At which biaxial strain in the (001) plane does the density of ScGa2Mo (Pmm2) reach 6.77 g/cm³, within 0.01 g/cm³? I answer this question with calculations using PBEsol in SIESTA. The available data are limited to the settings -1, 0, +1 and +2 %.

A first calculation at 0 % yields 6.92 g/cm³.

The value so far is too high. Since stretching a crystal usually lowers its density, I move to +2 %, which gives 6.77 g/cm³. This meets the target of 6.77 g/cm³ within the tolerance, which concludes the search.